Among 9 crystals of three elements, which one has an effective hole mass of 1.69 mₑ to within 0.06 mₑ? We calculate the effective hole mass with LDA in SIESTA, taking one candidate at a time. The table below lists the band gap of each candidate, as known from earlier calculations.

```
candidate          band gap (eV)
NaLi5As2 (P3m1)            0.762
LiNbO2 (P6_3/mmc)          1.647
Cd2TeSe (P-4m2)            0.470
TaAgO3 (R-3c)              1.655
Zn2HgS3 (R3m)              0.785
Zn2AsI (R3m)               0.311
NaCuO (I4/mmm)             1.297
LiGe2N3 (Cmc2_1)           2.991
WMoS4 (Cm)                 0.713
```

To guide the choice, we rely on earlier results for crystals of three elements: in these, a larger band gap is mostly found together with a larger effective hole mass. The first candidate is NaLi5As2. Its effective hole mass is 0.49 mₑ. This is too low, so the next candidate should have a larger band gap. We take TaAgO3, with a band gap of 1.655 eV, and obtain 1.73 mₑ. Since the result falls within the tolerance, the search ends with this crystal.